The task is to find the biaxial strain in the (0001) plane at which the density of states near the Fermi level of RuMo (WC type) reaches 0.96 states/eV per atom, within 0.02 states/eV per atom. r2SCAN+SOC calculations in the unnamed plane-wave code provide the answer. The available runs cover -1.2, 0, +1.2 and +2.4 % and no settings in between.

A first calculation at 0 % returns 0.84 states/eV per atom. That lies below the target. One run cannot show which way to move, so the next run goes to -1.2 % and gives 0.78 states/eV per atom. From the last two runs, a linear estimate gives about +2.4 %. The closest setting is +2.4 %, and it gives 1.03 states/eV per atom. The linear estimate from the last two runs puts the target near +1.4 %. We run the closest setting, +1.2 %, and get 0.92 states/eV per atom. No setting meets the tolerance. The target of 0.96 states/eV per atom lies between the results for the neighbouring settings +1.2 % and +2.4 %, but neither result comes close enough. The nearer one is +1.2 %, with 0.92 states/eV per atom, and a straight line between the two results reaches the target at about +1.6 %.